### Adjusting strain along [110] under uniaxial stress to reach a target density for FeNi3 (Cu3Au type)

To identify the strain along [110] under uniaxial stress giving a density of 8.712 g/cm³ (tolerance 0.006 g/cm³) for FeNi3 (Cu3Au type), we performed EAM calculations in LAMMPS 22 Jul 2025 at several settings. Runs are available at -3, -2, -1 and 0 % and at no other settings.

The initial setting of 0 % results in 8.674 g/cm³.

The value obtained so far is too low. Since stretching a crystal usually lowers its density, the next run was made at -2 %, which gives 8.750 g/cm³.

A linear estimate based on the last two points places the target near -1.0 %. We therefore ran at -1 %, the closest setting available, and obtained 8.710 g/cm³.

This lies within the tolerance, and the search ends here.

The table below lists all the calculations described above in the order in which they were carried out.

| strain (%) | density (g/cm³) |
|---|---|
| 0 | 8.674 |
| -2 | 8.750 |
| -1 | 8.710 |